The task is to find, among 12 films that contain indium, one with a surface energy of 0.17 J/m², give or take 0.04 J/m². Candidates are calculated one by one with PBE in VASP 6.6.1. Previous calculations supply the mean nearest-neighbour distance of all the candidates, gathered in the table below.

| candidate | crystal structure | film | mean nearest-neighbour distance (Å) |
|---|---|---|---|
| Ga2InP3(110) | Cmc2_1 | 3.9 Å | 2.3455 |
| AlInSbN(11-20) | R3m | 5.9 Å | 2.1216 |
| GaIn2As2N(100) | I-4m2 | 8.0 Å | 2.3263 |
| MgGaInO4(11-20) | R3m | 5.1 Å | 1.9629 |
| GaInSbP(11-20) | P3m1 | 8.5 Å | 2.5225 |
| AlGa2In2P5(11-20) | R3m | 8.0 Å | 2.4119 |
| Al2InN3(10-10) | P-3m1 | 5.2 Å | 1.9011 |
| Sc4InN5(100) | I4/m | 3.6 Å | 2.1179 |
| In3Sb2As(100) | Imm2 | 4.6 Å | 2.7070 |
| AlInSbAs(11-20) | R3m | 6.5 Å | 2.6014 |
| In2AsP(110) | I-42d | 8.6 Å | 2.5844 |
| In2SbAs(11-20) | R3m | 4.5 Å | 2.6863 |

The choice is guided by what earlier results show for films that contain indium: those with a larger mean nearest-neighbour distance mostly have a lower surface energy.

1. The first candidate is AlInSbN(11-20), with a surface energy of 0.41 J/m².
2. Too high, so we turn to a larger mean nearest-neighbour distance, choosing Ga2InP3(110) (2.3455 Å), which gives 0.47 J/m².
3. Here the rule of thumb fails: the value for Ga2InP3(110) moves away from the target, so the mean nearest-neighbour distance cannot be all that matters. The search carries on. Since the value is above the target, a crystal with a larger mean nearest-neighbour distance comes next. GaInSbP(11-20), whose mean nearest-neighbour distance is 2.5225 Å, yields 0.16 J/m².

With that result, the search has found its crystal, after three runs.